The task is to find, among 8 crystals that contain nickel, the one with a maximum atomic spin moment of 0.69 μB within 0.09 μB. Calculations with AM05 in SIESTA treat the candidates one by one. The calculations use crystal structures relaxed beforehand with another method, PBEsol. Each candidate already has a calculated density of states near the Fermi level from earlier work, listed here:

| candidate | structure | DOS within 0.2 eV of the Fermi level (states/eV per atom) |
|---|---|---|
| FeCo2Ni | I4/mmm | 1.00 |
| Co2NiAg | I4/mmm | 1.33 |
| CoNiMo2Si2 | R-3m | 1.09 |
| CoNi7 | Fm-3m | 1.56 |
| Ni7Cu | Fm-3m | 1.44 |
| AlFeNi3Pd3 | P-4m2 | 0.77 |
| Fe2Ni3Pt3 | P4mm | 0.89 |
| Ni7Au | Fm-3m | 1.72 |

Earlier results for crystals that contain nickel show that those with a higher density of states near the Fermi level mostly have a smaller maximum atomic spin moment. This guides the choice of candidates. The first candidate is FeCo2Ni. Its maximum atomic spin moment is 2.45 μB. The result exceeds the target. The search moves to a higher density of states near the Fermi level and takes CoNi7 (1.56 states/eV per atom), which gives 1.63 μB. That is too high, so the next candidate has a higher density of states near the Fermi level: Ni7Au, with a density of states near the Fermi level of 1.72 states/eV per atom. It gives 0.66 μB. With this match, the search concludes after three runs.